**Tuning the density of Nb (bcc) by pressure**

Using PBE in GPAW, we search for the pressure at which Nb (bcc) has a density of 9.22 g/cm³, to within 0.03 g/cm³. Calculations are available only at 0, 5, 10 and 15 GPa.

The first run, at 0 GPa, gives 8.54 g/cm³. It is known that pressure raises the density. As the result was too low, the search moved to 5 GPa and obtained 8.78 g/cm³. The linear estimate from the last two runs places the target near 14.2 GPa. We run at 15 GPa, the closest available setting, and obtain 9.21 g/cm³. With this, the search for 9.22 g/cm³ is complete after three runs.